### Finding the pressure that gives NaCu3O2 (R-3m) the right minimum direct gap

This search looks for the pressure that brings the minimum direct gap of NaCu3O2 (R-3m) to 1.40 eV, to within 0.01 eV, using PBEsol in VASP 6.6.1. Because runs can only be performed at 0, 2.5, 5 and 10 GPa, the question comes down to choosing among these settings.

The first run, at 0 GPa, gives 1.28 eV. The search began at the edge of the range, where the result turned out too low. That narrowed the options to settings on one side only, and the following run, with 2.5 GPa, gives 1.32 eV. Since the last step was on course but too small, the next run is placed further along, at 5 GPa, and yields 1.36 eV. The last step went the right way but not far enough, so the next run goes further, to 10 GPa. It gives 1.40 eV. The result sits close enough to the target to count as a hit, and the search finishes after four runs.